### Biaxial strain in the (0001) plane needed for a chosen mean nearest-neighbour distance in TiAlMoC (P-3m1)

At which biaxial strain in the (0001) plane does the mean nearest-neighbour distance of TiAlMoC (P-3m1) reach 2.2762 Å, within 0.0010 Å? Calculations with PBEsol in GPAW 26.7.0 are used to find out. The available settings are limited to 0, +1, +2 and +3 %.

The search opens with a run at 0 %. The result is 2.2620 Å.

So far the result is too low, and stretching a crystal usually moves its atoms apart. That points to +1 %, and the run there gives 2.2686 Å.

A straight line through the last two runs reaches the target at about +2.2 %. The nearest available setting is +2 %, which gives 2.2758 Å.

That falls within tolerance, which finishes the search in three runs.